### Search over biaxial strain in the (100) plane for a set density in B3PN2 (Imm2)

BLYP calculations in SIESTA 5.4.2 are used to find the biaxial strain in the (100) plane that gives B3PN2 (Imm2) a density of 2.924 g/cm³. A result within 0.010 g/cm³ counts as a match. The settings that can be computed are 0, +1.2, +2.4 and +3.6 %.

The search starts at 0 %. The result there is 3.117 g/cm³. The last result was too high. The choice of the next setting follows from the fact that stretching a crystal usually lowers its density. That setting is +2.4 %. It yields 2.988 g/cm³. A linear estimate from the last two runs puts the target near +3.6 %. The run is made at +3.6 %, the closest available setting. The result is 2.926 g/cm³. This lies close enough to the target of 2.924 g/cm³. The search stops after three runs.

Each run from the text above appears in the following table. Rows follow the order of the runs.

```
strain (%)  density (g/cm³)
0                     3.117
2.4                   2.988
3.6                   2.926
```